At what share of W replaced by Ta does the density of states near the Fermi level of TiW7 (Cmmm) come to 0.542 states/eV per atom, within 0.002 states/eV per atom? Calculations with r2SCAN+D3(BJ)-ATM in the unnamed plane-wave code answer this. Structural relaxation preceded the calculations and was done with r2SCAN. Values exist only at 0, 3.57, 7.14 and 14.29 %, with no intermediate settings.

The search starts at 7.14 %, with 0.563 states/eV per atom. To learn which way lowers the value, which is too high, a second run at 3.57 % follows, with 0.548 states/eV per atom.

The last step went the right way but not far enough, so 0 % is next, giving 0.543 states/eV per atom. The target of 0.542 states/eV per atom is thus met within the tolerance.